Target: a work function of 4.63 eV, within 0.06 eV. Candidates: 10 films with (110) faces. Each is calculated in turn with PBE in VASP.

Input data: the mean nearest-neighbour distance of each candidate, from earlier calculations.

```
candidate,crystal structure,film,mean nearest-neighbour distance (Å)
TaCoSb(110),half-Heusler,4.2 Å,2.42
Li(110),bcc,14.6 Å,2.92
MgNi4HgSi2(110),–,"8 Å, Mg at the surface",2.41
CrFeCoSi(110),F-43m,4.0 Å,2.36
Al2CoPt(110),P4/mmm,8.5 Å,2.49
LiPb(110),CsCl type,5.0 Å,3.04
WMo(110),–,"9 Å, W at the surface",2.69
W4Mo(110),C2/m,8.5 Å,2.62
InAuSn(110),I4mm,4.7 Å,2.95
LiAg(110),CsCl type,9.0 Å,2.72
```

For films with (110) faces, earlier results link the mean nearest-neighbour distance to the work function. A larger mean nearest-neighbour distance mostly means a smaller work function. Candidates are chosen accordingly.

InAuSn(110) is calculated first. It gives 4.23 eV.

Too low. The next pick is LiAg(110), whose mean nearest-neighbour distance is smaller, at 2.72 Å. It gives 3.47 eV.

The result for LiAg(110) moved away from the target. This goes against the rule of thumb. The mean nearest-neighbour distance is not all that counts. Since the value is too low, CrFeCoSi(110) follows. Its mean nearest-neighbour distance of 2.36 Å is smaller. The calculation gives 4.60 eV.

This crystal is the one sought. The search ends after three runs.